We wanted to find the pressure at which Sc2Ge2Te3S2 (Cm) had a lattice parameter b of 5.6241 Å, give or take 0.0090 Å. For that we ran r2SCAN in VASP. Only the settings 0, 1.5, 3 and 6 GPa are admissible for the calculations.

To begin with we ran at 0 GPa, and the result was 5.7210 Å.

Since pressure usually shortens the lattice parameters, and our value was too high, we went to 3 GPa next. It came out at 5.6214 Å. That was within the tolerance, so we stopped there.